From 13 crystals that contain lutetium, a crystal is to be identified whose Debye temperature is 587.85 K, within 20.00 K. The Debye temperature is obtained one candidate at a time from r2SCAN calculations in the unnamed code. The mean atomic mass is known for every candidate and is given in the following table.

```
candidate         structure  mean atomic mass (u)
Lu6AlGaO12              R-3                 66.93
LuAl3O6                  R3                 35.19
LuAl2           cubic Laves                 76.31
Lu5Sn3             P6_3/mcm                153.87
Lu2VAsO8              I-4m2                 50.32
LuGa2InO6             P-3m1                 52.52
LuNbSiGeO8            I-4m2                 41.38
LuNbSi2O8             I-4m2                 37.67
Lu2Si3N4O3          P-42_1m                 44.85
Lu2C                   R-3m                120.65
LuB2                 P6/mmm                 65.53
NaLi2Lu3Rh3Sb3         Imm2                102.98
Lu2O3                 P-4m2                 79.59
```

Among crystals that contain lutetium, the Debye temperature has in earlier results mostly fallen as the mean atomic mass rises, and the search is guided accordingly.

The first candidate is Lu2C, whose Debye temperature comes out as 257.92 K. The result lies below the target. The next choice is therefore LuNbSiGeO8, whose mean atomic mass of 41.38 u is lower. Its result is 592.65 K. This crystal is therefore the one sought, and the search ends.